The question is which biaxial strain in the (0001) plane brings the volume per atom of AlInP2 (R3m) to 21.13 Å³, within 0.07 Å³. Calculations with LDA in SIESTA answer it. The set of possible settings is limited to -4.5, -3, -1.5 and 0 %.

At 0 %, the first result is 22.58 Å³. The value so far is too high. It is known that stretching a crystal usually gives it more volume. This points to -1.5 %. The run there gave 22.10 Å³. Fitting a straight line to the last two points puts the target at about -4.5 %. The run at -4.5 %, the nearest option, gives 21.16 Å³. The result lies within the tolerance. No further runs are needed.